This search covers 14 crystals of space group P4/mmm that contain oxygen. The target is a density of 4.3 g/cm³, within 0.1 g/cm³. We run optB88-vdW in SIESTA for one candidate at a time. The mean atomic mass of each candidate is already known. It is listed below.

| candidate | mean atomic mass (u) |
|---|---|
| Ca2ZnCdO4 | 40 |
| Ba2TiPbO6 | 63 |
| Ba2TiSnO6 | 54 |
| Mg3ZnO4 | 25 |
| SrHf2PbO6 | 75 |
| SrZr2PbO6 | 57 |
| Ca3Ti2SnO9 | 32 |
| BaTi2PbO6 | 54 |
| Rb2Sn2O5 | 54 |
| SrTi2PbO6 | 49 |
| BaSrZr2O6 | 50 |
| Rb2TaNbO6 | 54 |
| Sr2HfSnO6 | 57 |
| Li4SO | 13 |

We use a trend from earlier results. In crystals of space group P4/mmm that contain oxygen, a higher mean atomic mass usually comes with a higher density. The search begins with Rb2TaNbO6, which gives 6.7 g/cm³. The value is above the target. So the next crystal should have a lower mean atomic mass. Mg3ZnO4 has 25 u, and it gives 4.3 g/cm³. So this crystal is the one we wanted. We stop.